At which pressure does the mean nearest-neighbour distance of Al12CuAgIr2 (P3m1) reach 2.4366 Å, within 0.0040 Å? Calculations with PET-MAD-S 1.6 in UPET 0.3.1 answer this question. Runs are restricted to 0, 5, 10, 15 and 20 GPa, and no intermediate settings can be computed.

A first run at 0 GPa results in 2.5359 Å. It is known that pressure usually brings the atoms closer together. As the current value is too high, the next setting is 10 GPa, and it gives 2.4731 Å.

A straight line through the last two runs reaches the target at about 15.8 GPa. The nearest available setting is 15 GPa, which gives 2.4489 Å. Still short of the target after a step in the right direction, the search moves on to 20 GPa, which gives 2.4277 Å. Neither 15 GPa nor 20 GPa comes within the tolerance, although their results enclose 2.4366 Å and no setting lies between them. Of the two, 20 GPa is closer, with 2.4277 Å. Interpolating linearly gives about 17.9 GPa as the point where 2.4366 Å would be reached.